# Films with (11-20) faces with a specified ionisation energy

Which of the 11 films with (11-20) faces has an ionisation energy of 4.414 eV, to within 0.060 eV? Calculations with PBE in GPAW answer this, taking one candidate at a time. The table lists the band gap of each candidate as obtained in earlier calculations.

| candidate | crystal structure | film | band gap (eV) |
|---|---|---|---|
| ZnHgSe2(11-20) | P3m1 | 8.5 Å | 1.2 |
| Si2Pb(11-20) | P3m1 | 4.2 Å | 0.6 |
| BePdF6(11-20) | R-3 | 4.8 Å | 0.7 |
| SrCaBr4(11-20) | R-3m | 10.4 Å | 3.7 |
| Ge3Sn(11-20) | R3m | 10.6 Å, H-capped | 0.4 |
| MgO(11-20) | P6_3/mmc | 7.0 Å | 3.0 |
| YScInN3(11-20) | P3m1 | 8.4 Å | 0.8 |
| Zn3Te2Se(11-20) | P3m1 | 6.4 Å | 1.8 |
| CdHgTeSe(11-20) | P3m1 | 11.4 Å | 0.9 |
| K2NaCl3(11-20) | P-3m1 | 6.5 Å | 4.1 |
| Li4SeS(11-20) | R-3m | 6.2 Å | 3.0 |

The choice is guided by earlier results for films with (11-20) faces, in which a larger band gap was mostly accompanied by a higher ionisation energy.

1. The first candidate is Li4SeS(11-20), with an ionisation energy of 5.239 eV.
2. The result exceeds the target. The next candidate has a smaller band gap: Zn3Te2Se(11-20) (1.8 eV), giving 5.394 eV.
3. The result for Zn3Te2Se(11-20) runs counter to the expected trend and moves away from the target, which shows that more than the band gap is involved. Further candidates are calculated. Since the value lies above the target, CdHgTeSe(11-20) is chosen for its smaller band gap of 0.9 eV. It yields 5.255 eV.
4. Too high. Next: Ge3Sn(11-20), with a smaller band gap (0.4 eV). Result: 4.441 eV.

With this result the crystal matches the target of 4.414 eV within the tolerance, and the search stops.